# Selection of a crystal with a given minimum direct gap from crystals of two elements

Target: minimum direct gap of 3.25 eV, tolerance 0.20 eV. Candidates: 11 crystals of two elements. Method: r2SCAN+rVV10. Program: VASP. Calculations are made one candidate at a time. The geometries are those obtained from an earlier relaxation with PBEsol. Candidates and their known mean atomic mass:

```
candidate	mean atomic mass (u)
PbSe (rock salt)	143.09
PbTe (rock salt)	167.40
Cu2O (Pn-3m)	47.70
AlP (wurtzite)	28.98
RbH (rock salt)	43.24
PbS (rock salt)	119.63
RuAs2 (Pnnm)	83.64
Si3N4 (P6_3/m)	20.04
SrO (rock salt)	51.81
SiGe (wurtzite)	50.36
YbH2 (Pnma)	58.36
```

Earlier results for crystals of two elements show that those with a higher mean atomic mass mostly have a smaller minimum direct gap. This guides the choice of candidates.

The search begins with PbS, which gives 0.50 eV. To raise the result, RbH is chosen, whose mean atomic mass is lower (43.24 u). Its value is 3.22 eV. RbH meets the target with 3.22 eV. The search required two runs.